## Candidates from crystals that contain aluminium with a target band gap

One candidate at a time, the band gap of 8 crystals that contain aluminium is calculated with LDA in SIESTA until one comes to 1.3 eV, within 0.1 eV.

The table below lists the mean atomic mass already known for each candidate.

| candidate | mean atomic mass (u) |
|---|---|
| Ta3Al4Ni2 (C222) | 85.4 |
| AlGaIn2As4 (Cm) | 78.3 |
| Y2AlInN4 (P3m1) | 47.0 |
| AlRh (CsCl type) | 64.9 |
| AlIr (CsCl type) | 109.6 |
| AlIn5N6 (Cm) | 57.1 |
| AlBSb2 (P-3m1) | 70.3 |
| YScAl2N4 (P1) | 30.5 |

Trend from earlier results, limited to crystals that contain aluminium: higher mean atomic mass, mostly smaller band gap. Candidates are picked accordingly. Starting with AlRh gives a band gap of 0.0 eV. To bring the value up, Y2AlInN4 is taken next, with a lower mean atomic mass of 47.0 u. It gives 1.3 eV. This is the crystal sought, and the search ends.